My aim in this section is to find the biaxial strain in the (001) plane at which ScAlN2 (P4/mmm) attains a band gap of 2.93 eV, to within 0.01 eV. The calculations were done with r2SCAN0, using VASP. The atomic positions and cell shapes are those obtained by an earlier relaxation with PBE. The available data are limited to the settings -2, -1, 0, +1 and +2 %.

I started the search at 0 %, where the value comes out as 2.90 eV. The value is below the target, and a single run does not show which way to go. A second calculation at +1 % gives 2.93 eV. With this result inside the tolerance, no further runs are needed. The search took two runs.